For AlGa2InS6 (Cm), the strain along [010] under uniaxial stress is sought that yields a uniaxial stress of -1.7 GPa, with a tolerance of 0.2 GPa. Answers are obtained from PBEsol calculations carried out with VASP 6.6.1. Runs could be performed exclusively at -1.5, -0.75, +0.75 and +1.5 %, and no intermediate settings were considered.

The search starts at -0.75 % and returns -0.9 GPa.

The value obtained so far is too high. Since more stretching needs more tensile stress, the next run used -1.5 %, which gave -1.7 GPa.

This falls within the tolerance, and the search is accordingly concluded.